The aim was to identify, among 12 crystals of two elements, a crystal whose maximum instantaneous d-shell moment equals 1.77 μB to within 0.03 μB. Calculations at the PBEsol+DMFT level were run with w2dynamics for one candidate at a time. The calculations were based on structures relaxed in advance with r2SCAN. The DMFT results are for the paramagnetic state at 600 K. The maximum lasting d-shell moment of each candidate is known from earlier calculations and is listed below.

\begin{tabular}{lrr}
\hline
candidate & structure & max. lasting moment of a d shell (μB) \\
\hline
MoP2 & C2/m & 0.062 \\
VGa & Cmcm & 0.277 \\
MnSe & zinc blende & 4.816 \\
Pt2Rh & I4/mmm & 0.259 \\
V3W5 & Im-3m & 0.073 \\
Ni3C & R-3c & 0.063 \\
RuO3 & P6\_322 & 0.154 \\
Al3Co & P6\_3/mmc & 0.035 \\
TiS & I4\_1md & 0.000 \\
Mn2Ga & I4/mmm & 0.558 \\
MoGe & P2\_13 & 0.158 \\
VRh & CsCl type & 1.153 \\
\hline
\end{tabular}

The selection is guided by earlier results for crystals of two elements, in which a larger maximum lasting d-shell moment mostly went with a larger maximum instantaneous d-shell moment.

1. VGa was calculated first, yielding a maximum instantaneous d-shell moment of 1.95 μB.
2. The value exceeds the target. Accordingly, Al3Co, whose maximum lasting d-shell moment is smaller at 0.035 μB, was calculated next and yielded 1.31 μB.
3. Since the last result was too low, a candidate with a larger maximum lasting d-shell moment was taken. For MoGe (0.158 μB), 1.77 μB was obtained.

The target of 1.77 μB is thus met within the tolerance, and the search is concluded after three runs.